## Target mean nearest-neighbour distance of Co3Rh (Cmmm): scan over shear strain between [001] and [010]

The mean nearest-neighbour distance of Co3Rh (Cmmm) was to be brought to 2.484 Å, within 0.002 Å, by choice of the shear strain between [001] and [010]. The runs used MACE-MPA-0 in MACE 0.3.16. The set of settings was fixed in advance at 0, +1.5, +3 and +4.5 %, so runs could be made at these values only.

The run at +1.5 % came first and gave 2.494 Å. Too high so far. One run alone could not show the direction, and a second was made at 0 %, with 2.503 Å.

The last two runs, joined by a straight line, met the target near +3.2 %. The next run used +3 %, as near as was available, and gave 2.483 Å. With this the target was reached within the tolerance. The search took three runs in total.